**Finding a target maximum zone-centre phonon frequency without LO shift among crystals of space group R3m that contain sulfur**

The goal is a crystal with a maximum zone-centre phonon frequency without LO shift of 328.41 cm⁻¹. A deviation of up to 10.00 cm⁻¹ is accepted. There are 12 crystals of space group R3m that contain sulfur to choose from. We calculate them one by one with PET-OMAD-S in UPET 0.3.1. The mean atomic mass of each candidate is already known. The table lists it.

```
candidate   mean atomic mass (u)
Mg2Zn3SeS4                 45.20
Be3CdSe3S                  51.05
Cd2TeS                     96.12
ZnCd3SeS3                  72.22
Zn4CdSeS4                  58.11
CdHgS2                     94.28
Sc4ZnAs4S                  57.70
MgZn2CdS4                  49.46
GeS                        52.34
ZnBeS2                     34.63
Zn5Te2Se2S                 77.21
ZnHgS2                     82.52
```

For crystals of space group R3m that contain sulfur, a higher mean atomic mass mostly goes with a lower maximum zone-centre phonon frequency without LO shift. The search uses this trend to pick candidates. Cd2TeS is calculated first. It gives 255.30 cm⁻¹. The result is too low. We turn to a lower mean atomic mass and choose ZnHgS2 (82.52 u). It yields 322.62 cm⁻¹. This is the crystal that was sought.